Which of the crystals that contain gallium has the effective hole mass we want

We're looking through 10 crystals that contain gallium for an effective hole mass of 2.004 mₑ, with a tolerance of 0.080 mₑ. The effective hole mass of each candidate is calculated with PBE in the unnamed plane-wave code as we go.

So we start from what earlier calculations give for the minimum direct gap of each candidate:

```
candidate	structure	minimum direct gap (eV)
GaInB2N4	P3m1	0.9
Sc3GaIn2N6	C2/m	0.4
GaP	wurtzite	1.3
GaBP2	P3m1	1.0
LuAlGa2O6	R3	3.4
ScGa3O6	R3	3.2
YSc3GaN5	R3m	1.3
Y2GaN3	P3m1	0.9
Ga5InAs3P3	P31m	0.4
AlGa4In3N8	Pm	0.6
```

Earlier results for crystals that contain gallium show that those with a larger minimum direct gap mostly have a larger effective hole mass, so we use that to choose.

First up is AlGa4In3N8, at 0.227 mₑ. The result lies below the target. The next candidate therefore has a larger minimum direct gap, namely LuAlGa2O6 at 3.4 eV, and gives 2.586 mₑ. The result exceeds the target, and the search turns to a smaller minimum direct gap. The choice is ScGa3O6, at 3.2 eV, which yields 1.956 mₑ. This is the crystal that meets 2.004 mₑ, and we stop.